# Search among crystals of three elements for a given maximum zone-centre phonon frequency without LO shift

Aim: to find which of 15 crystals of three elements has a maximum zone-centre phonon frequency without LO shift of 292.2 cm⁻¹, within 20.0 cm⁻¹. The maximum zone-centre phonon frequency without LO shift is calculated with SG4 in VASP, one candidate at a time. For each candidate, the bulk modulus is already available from previous calculations, as follows.

```
candidate	structure	bulk modulus (GPa)
Ga3InSb4	P-43m	49.14
Ba2Cu2O3	C2/m	48.66
HfCdN2	I4_1/amd	192.77
AlAgTe2	P-4m2	50.29
Sc2GaAg	P4/mmm	89.43
Sc2AlGa	P4/mmm	81.32
Ga2In5N7	R3m	144.46
MgGeN2	I-42d	158.28
Ca2MgO3	P-3m1	123.84
Sc2GaCu	P4/mmm	91.71
Ga2In5Sb7	R3m	44.79
Sc2ZnGa	P4/mmm	85.13
Ga2In5As7	R3m	58.87
ScCuSe2	I-42d	65.46
Hg3PbTe4	P-43m	36.28
```

For crystals of three elements, previous results show that the maximum zone-centre phonon frequency without LO shift is mostly higher where the bulk modulus is higher. The next candidate is chosen with this in mind. Ga2In5Sb7 is calculated first, giving a maximum zone-centre phonon frequency without LO shift of 203.3 cm⁻¹. This is too low, so a crystal with a higher bulk modulus is taken next: ScCuSe2, with 65.46 GPa. It gives 282.4 cm⁻¹. This crystal is therefore the one sought, and no further candidates are examined.